Search for a prescribed effective hole mass among crystals that contain germanium

The target is an effective hole mass of 0.625 mₑ within 0.070 mₑ. Candidates are 8 crystals that contain germanium, calculated successively with MS2 in GPAW. Geometries come from an earlier relaxation with PBEsol. Earlier calculations give the band gap of each candidate:

<table>
<tr><th>candidate</th><th>band gap (eV)</th></tr>
<tr><td>ZrNiGe (half-Heusler)</td><td>0.735</td></tr>
<tr><td>TiNiGe (half-Heusler)</td><td>0.651</td></tr>
<tr><td>MgZnGe2O4 (Pm)</td><td>1.953</td></tr>
<tr><td>GeTeO4 (Cmmm)</td><td>0.465</td></tr>
<tr><td>HfSiGeSnO8 (I-4m2)</td><td>2.725</td></tr>
<tr><td>HfNiGe (half-Heusler)</td><td>0.633</td></tr>
<tr><td>Ge2N2O (Cmc2_1)</td><td>3.144</td></tr>
<tr><td>Si6Ge5Sn (P3m1)</td><td>0.444</td></tr>
</table>

Earlier results for crystals that contain germanium show that a larger band gap mostly goes with a larger effective hole mass, which guides the choice.

The first candidate, Si6Ge5Sn, gives 0.206 mₑ.

The result falls short of the target. Next is ZrNiGe, with a larger band gap of 0.735 eV, which yields 0.581 mₑ.

This is the crystal sought, found after two runs.